The goal is to find the biaxial strain in the (001) plane that gives Li2W2O7 (P-1) a density of 5.780 g/cm³, within 0.010 g/cm³. Calculations with PET-OMat-S in UPET 0.3.1 are used for this. Results can be computed for -2, -1, 0, +1 and +2 %, but not for any other setting.

A first run is made at 0 %. It gives 5.708 g/cm³.

So far the result is too low. Since stretching a crystal usually lowers its density, the next setting should be -1 %. The run with -1 % gives 5.779 g/cm³.

The result matches 5.780 g/cm³ within the tolerance. So the search stops after two runs.